Which of 10 crystals that contain germanium has an effective hole mass of 0.713 mₑ, within 0.070 mₑ? Each candidate is calculated in turn. The calculations use SCAN in VASP 6.6.1. All structures had first been relaxed with r2SCAN.

Earlier calculations supply the minimum direct gap. The table gives it for every candidate.

```json
[
  {"candidate": "Si9Ge", "structure": "R3m", "minimum direct gap (eV)": 1.775},
  {"candidate": "LaGeNO2", "structure": "I2_12_12_1", "minimum direct gap (eV)": 0.375},
  {"candidate": "Si2GeSnO8", "structure": "Pmmm", "minimum direct gap (eV)": 3.092},
  {"candidate": "HfGe4SnO8", "structure": "P2/m", "minimum direct gap (eV)": 1.955},
  {"candidate": "HfGeO4", "structure": "P2_1/c", "minimum direct gap (eV)": 3.182},
  {"candidate": "SiGeO4", "structure": "P2_1/c", "minimum direct gap (eV)": 3.802},
  {"candidate": "ZrHfGe2O8", "structure": "Pm", "minimum direct gap (eV)": 4.563},
  {"candidate": "Si4GeSn", "structure": "P3m1", "minimum direct gap (eV)": 0.582},
  {"candidate": "TiSi2GeO8", "structure": "P3m1", "minimum direct gap (eV)": 5.054},
  {"candidate": "ZrTiGe2O6", "structure": "I4mm", "minimum direct gap (eV)": 2.968}
]
```

The candidates are crystals that contain germanium. For such crystals that contain germanium, earlier results link a larger minimum direct gap with a larger effective hole mass in most cases. The choice relies on this link.

Si9Ge is calculated first. Its effective hole mass is 0.219 mₑ.

The result is too low. Next comes ZrTiGe2O6, with a larger minimum direct gap of 2.968 eV. Its value is 0.681 mₑ.

It matches the target of 0.713 mₑ. The search stops after two runs.